Our aim was to find a candidate among 9 crystals of space group Pm that contain nitrogen with a band gap within 0.10 eV of 3.51 eV. The calculations were done one crystal at a time in GPAW with PBEsol+D3(BJ). The geometries were relaxed first, using PBEsol, and then kept fixed for these calculations. For every candidate the mean atomic mass is already known, and we list it here.

| candidate | mean atomic mass (u) |
|---|---|
| Al6GaBN8 | 22.16 |
| Ga2PN | 46.11 |
| Al2InSbN4 | 43.32 |
| Ga2AsN | 57.09 |
| Ga2SbN | 68.80 |
| Ge2SnN4 | 45.71 |
| SiGe4SnN8 | 39.24 |
| GaAl3N4 | 25.84 |
| Ge2SiN4 | 32.77 |

For crystals of space group Pm that contain nitrogen, a higher mean atomic mass usually goes along with a smaller band gap, based on earlier results. This helped us choose the next candidate. The first candidate is Ge2SiN4, and its band gap comes out as 2.85 eV. Since this is too low, the next candidate should have a lower mean atomic mass. We chose GaAl3N4 (25.84 u) and got 3.51 eV. That is close enough, so this is the one.